Setting the strain normal to the plane of MnFeCoNi (Pmm2) through control of biaxial strain in the (001) plane

This section determines the biaxial strain in the (001) plane at which the strain normal to the plane of MnFeCoNi (Pmm2) reaches -0.4 %, within 0.1 %. The answer is obtained from PBEsol calculations in VASP. The available runs are restricted to the settings -1.6, -0.8, +0.8 and +1.6 %.

Starting at +1.6 %, the calculation returns -0.8 %. It is known that a crystal that is stretched in a plane usually gets thinner across it. With the present value too low, the appropriate next setting is +0.8 %, and it gives -0.4 %. This meets the target within the tolerance, and the search is concluded.